# Which of the crystals of three elements had the wanted band gap

Which of 13 crystals of three elements had a band gap of 2.611 eV, within 0.200 eV? The band gap was calculated for one candidate at a time with mBJ in VASP. All crystal structures had been relaxed beforehand using PBEsol.

Each candidate's mean atomic mass was already available and is listed below.

| candidate | mean atomic mass (u) |
|---|---|
| BiFeO3 (R3c) | 63 |
| Y2Si2O7 (C2/m) | 31 |
| MnZnS2 (Cm) | 46 |
| InAgO2 (P6_3/mmc) | 64 |
| AlInSe3 (R-3c) | 76 |
| LaAsO4 (I4_1/a) | 46 |
| YAl4N5 (Immm) | 27 |
| SiBi12O20 (I23) | 87 |
| YAl5N6 (P2/m) | 26 |
| KMgF3 (cubic perovskite) | 24 |
| Al3InP4 (P-43m) | 40 |
| GaBN2 (P3m1) | 27 |
| Ti2GeO6 (C2) | 29 |

Earlier results for crystals of three elements showed that those with a higher mean atomic mass mostly had a smaller band gap, and this guided the choice.

1. The first candidate was Ti2GeO6, with a band gap of 4.750 eV.
2. Since the value was above the target, MnZnS2 was tried next, with a higher mean atomic mass of 46 u. The result was 1.966 eV.
3. A straight line through the last two results put the target at a mean atomic mass of about 42 u. Of the remaining candidates, Al3InP4 came nearest, with 40 u, and it gave 2.469 eV.

The match was close enough to 2.611 eV, and the search among the crystals ended with this one.